**Determination of the share of K replaced by Cs at which K4Ag2BiSb (Amm2) attains a target volume per atom**

Calculations with PET-MAD-S 1.6 in UPET were used to find the share of K replaced by Cs that brings the volume per atom of K4Ag2BiSb (Amm2) to 34.71 Å³ within 0.40 Å³. Calculations are available only at 0, 25, 50, 75 and 100 %.

A first run was made at 25 %. It gives 37.14 Å³. The result lies above the target. A second run at 0 %, needed to establish the direction, gives 34.94 Å³. This meets the target: 0 %, with 34.94 Å³, after two runs.